**Biaxial strain in the (0001) plane and the mean nearest-neighbour distance of TaN (WC type)**

We search for the biaxial strain in the (0001) plane that brings the mean nearest-neighbour distance of TaN (WC type) to 2.226 Å within 0.002 Å, using PBEsol in the unnamed plane-wave code. The setup permits calculations at -2.4, -1.2, 0, +1.2 and +2.4 % and at no other settings.

The search begins at 0 %, which gives 2.216 Å.

The current result is too low, and stretching a crystal usually moves its atoms apart. The search therefore tries +1.2 % next and obtains 2.227 Å. This is close enough to 2.226 Å to meet the tolerance, so no further runs follow.